### Finding the share of Ge replaced by Al that gives Ge3C (Cm) a target lattice parameter a

At which share of Ge replaced by Al does the lattice parameter a of Ge3C (Cm) reach 12.328 Å, within 0.003 Å? This is answered here by calculations with MACE-MPA-0 in MACE. For reference, the available settings are 0, 3.7, 5.56 and 11.11 %, and no others.

A first run is made at 0 %. The result is 12.296 Å.

Since the first run already used the outermost setting and fell short, only one side of the range is left to try. With 5.56 %, the value comes out at 12.328 Å. This falls within the tolerance, so the search is complete.